At which biaxial strain in the (0001) plane does the mean nearest-neighbour distance of MgZn4O5 (P3m1) come to 2.0020 Å, within 0.0008 Å? This is determined here with MACE-MPA-0 calculations carried out in MACE. The calculations are possible at the settings -1, -0.5, 0, +0.5 and +1 % and at no others.

The first calculation, at 0 %, gives 1.9987 Å.

So far the value is too low. Since stretching a crystal usually moves its atoms apart, the next setting should lie on the side that corrects this, and +0.5 % was chosen. It gave 2.0025 Å.

The value now agrees with the target of 2.0020 Å within the tolerance, and the search is complete after two runs.